The question is this. At which share of Br replaced by I does the volume per atom of CaBr2 (Pnnm) reach 40.813 Å³, within 0.400 Å³? Calculations with PET-OMat-S in UPET will answer it. The choice of setting is limited. A run can be made at 0, 12.5, 62.5, 75 and 100 % only.

At 62.5 %, the starting point, the value is 39.753 Å³. This is too low. One run does not show which way to go. A second run is therefore made at 12.5 %. It gives 35.464 Å³. A straight line through the two latest results suggests about 75 %. Since 75 % is the nearest setting, we run there. It gives 40.692 Å³. The result is close enough to 40.813 Å³. The search is complete after three runs.